We seek the share of Se replaced by S at which In2CdSe4 (I-4) has a band gap of 1.47 eV. A deviation of 0.03 eV is accepted. The band gap is calculated with r2SCAN, using VASP. The choice of setting is limited. A run can be made at 0, 25, 50, 75 and 100 % only.

The search starts at 75 %, which gives 1.81 eV. The value is above the target. The direction to move is not yet known, so we try 50 %. The result is 1.66 eV. A straight line through the last two runs reaches the target at about 18 %. The nearest available setting is 25 %. It gives 1.55 eV. The last two runs define a straight line. It meets the target at roughly 7 %. The closest setting available is 0 %, with a result of 1.45 eV. The target of 1.47 eV is thus met. The search required four runs.